Going through films with (100) faces to match an ionisation energy

Here we have 9 films with (100) faces, and we want the one whose ionisation energy is 7.08 eV, give or take 0.10 eV. The ionisation energy of each candidate gets calculated with PBE in CP2K, one after the other. For the structures, we used ones already relaxed with PBEsol, a separate method from the one used here. So we start from what earlier calculations give for the band gap of each candidate:

| candidate | crystal structure | film | band gap (eV) |
|---|---|---|---|
| Sn2Pb3Te4Se(100) | I4mm | 4.5 Å | 0.975 |
| ZrO2(100) | Pca2_1 | 7.9 Å | 3.642 |
| GeO2(100) | P4_2/mnm | 4.4 Å | 2.469 |
| HfTiO4(100) | C2/m | 15.0 Å | 1.955 |
| Si2GeC(100) | Pmn2_1 | 6.5 Å | 0.521 |
| CoSbS(100) | Pmn2_1 | 3.6 Å | 0.227 |
| SrTiO3(100) | I4/mcm | 5.5 Å | 3.182 |
| ZrGeO4(100) | I-4m2 | 3.8 Å | 3.268 |
| GaInTe5(100) | I-4 | 15.9 Å | 0.900 |

Because earlier results for films with (100) faces show a larger band gap mostly paired with a higher ionisation energy, the band gap guides which candidate to try.

First up is CoSbS(100), at 4.80 eV.

The result lies below the target. The next candidate therefore has a larger band gap, namely GeO2(100) at 2.469 eV, and gives 8.65 eV.

Drawing a straight line through these two points, the target falls near a band gap of 1.555 eV. Closest among the remaining crystals is HfTiO4(100) (1.955 eV), which gives 5.96 eV.

Between 1.955 eV and 2.469 eV: that's the band gap the wanted crystal should have, judging by the results and the rule we followed. Unfortunately, none of the untried candidates has a band gap in that interval, so there's nothing left to pick. Of the three runs we made, the one that got nearest was for HfTiO4(100), at 5.96 eV.